# Searching among crystals of space group P6_3/mmc for a crystal with a chosen elastic constant C11

Calculations at the PBEsol level in SIESTA are used here to find, one by one, which of 9 crystals of space group P6_3/mmc has an elastic constant C11 of 263 GPa, within 10 GPa.

Listed here is formation energy for the candidates, as found in earlier calculations.

| candidate | formation energy (eV/atom) |
|---|---|
| Li3Bi | -0.5387 |
| GaInO3 | -1.8185 |
| LuAuO2 | -2.2570 |
| NaTaO2 | -2.4028 |
| Li3As | -0.7258 |
| Na3P | -0.3620 |
| Hf2SN2 | -2.0961 |
| BaLiPdH3 | -0.5855 |
| Li3Sb | -0.6365 |

Guiding the choice is a rule from earlier results for crystals of space group P6_3/mmc: as formation energy rises, elastic constant C11 mostly falls.

1. Starting with Hf2SN2, the calculation gives 301 GPa.
2. Since the result is too high, GaInO3 is chosen next for its higher formation energy of -1.8185 eV/atom, and it gives 266 GPa.

Here the result is within the tolerance around the target 263 GPa, so this is the crystal sought.